We seek the biaxial strain in the (0001) plane at which Al2GaAs3 (P3m1) has a minimum direct gap of 1.60 eV, within 0.02 eV. The answer comes from r2SCAN calculations in the unnamed plane-wave code. Only the settings 0, +0.5, +1 and +1.5 % are available for runs.

First, a run at +0.5 %. It gives 1.51 eV. The value is too low. A single run gives no direction, so we try +1 %. The result is 1.40 eV. By a linear estimate from the last two runs, the target lies near +0.09 %. The closest setting is 0 %. Its result is 1.60 eV. This meets the target of 1.60 eV within the tolerance. The search ends after three runs.